## LiAl (Fd-3m): pressure required for a given volume per atom

The aim was to find the pressure at which the volume per atom of LiAl (Fd-3m) reached 15.193 Å³, within 0.090 Å³. This was determined by calculations with PBEsol in SIESTA. Calculations could be carried out only at 0, 2.5, 5 and 7.5 GPa.

The run at 0 GPa came first and gave 15.895 Å³. The result up to this point was too high. Because pressure lowers the volume per atom, the setting was changed to 5 GPa. This gave 14.639 Å³. A straight line through the last two runs reached the target at about 2.8 GPa. The nearest available setting, 2.5 GPa, gave 15.210 Å³. With this value inside the tolerance, the search was complete after three runs.